## Maximum zone-centre phonon frequency without LO shift across crystals that contain copper: looking for a match to the target

This entry follows a search among 10 crystals that contain copper for a maximum zone-centre phonon frequency without LO shift of 1542.95 cm⁻¹, to within 20.00 cm⁻¹. Each candidate was calculated in turn with PBE in Quantum ESPRESSO.

We already know the mean atomic mass for all candidates, as shown below.

```
candidate,mean atomic mass (u)
InCuO2 (P6_3/mmc),53
AlInCu2Se4 (P-3m1),73
CuBiO3 (R-3c),64
ZrCu2Au (Heusler),104
TaCu3S4 (P-43m),62
AlCuSiSe4 (I-4),62
KCuO (half-Heusler),40
LaCuSeO (P4/nmm),74
KCuH3 (I4/mcm),21
CuAgHgI4 (P222),126
```

Among crystals that contain copper, a higher mean atomic mass has mostly gone with a lower maximum zone-centre phonon frequency without LO shift in earlier results, and the search uses this.

The search begins with KCuO, which gives 273.59 cm⁻¹. Since the value is too low, the next candidate should have a lower mean atomic mass. That is KCuH3, at 21 u, and it yields 1540.43 cm⁻¹. That settles it. This crystal is the one looked for, after two runs in total.